### Finding a crystal of the right transverse speed of sound among crystals that contain phosphorus

Using PET-OMat-S in UPET, we calculate the transverse speed of sound of 14 crystals that contain phosphorus one at a time until one reaches 3.49 km/s, within 0.05 km/s.

For each candidate, the mean atomic mass is known in advance, as the following table shows.

```
candidate    structure  mean atomic mass (u)
Al3BSbP3          P3m1                  38.3
Cd2Sn2AsP3          C2                  78.8
TaNbAsP           Imm2                  94.9
In4SbAs2P         Cmmm                  95.2
AlIn2AsP2         P3m1                  65.6
In2AsP            R-3m                  83.9
Ni2Sb2PCl         P2_1                  71.2
In3SbAsP            Cm                  95.4
In8SbAs2P5         R3m                  84.1
MgVAsP           P-6m2                  45.3
W2P3N               Cm                  79.1
AlGa2InAsP3         Pm                  56.1
B7Sb2As2P3         R3m                  40.1
CdSnP2            P3m1                  73.3
```

Among crystals that contain phosphorus, a higher mean atomic mass has mostly gone together with a lower transverse speed of sound in earlier results. This trend, which we apply only within crystals that contain phosphorus, guides our choice.

Beginning with B7Sb2As2P3, we find a transverse speed of sound of 4.83 km/s. That is too high, so the next candidate should have a higher mean atomic mass: Cd2Sn2AsP3, with 78.8 u, which gives 2.41 km/s. Drawing a straight line through the last two results, we expect the target near a mean atomic mass of 61.5 u. The closest remaining candidate is AlIn2AsP2 (65.6 u), which yields 2.73 km/s. Since the result is below the target, we turn to a crystal with a lower mean atomic mass, namely MgVAsP (45.3 u). It gives 2.96 km/s. After four runs, the search stops without finding the crystal it was meant to find. The rule behind the search and the values obtained so far place the wanted mean atomic mass between 40.1 u and 45.3 u, but no remaining candidate has a mean atomic mass in that range. Of the crystals computed, MgVAsP came closest, with 2.96 km/s.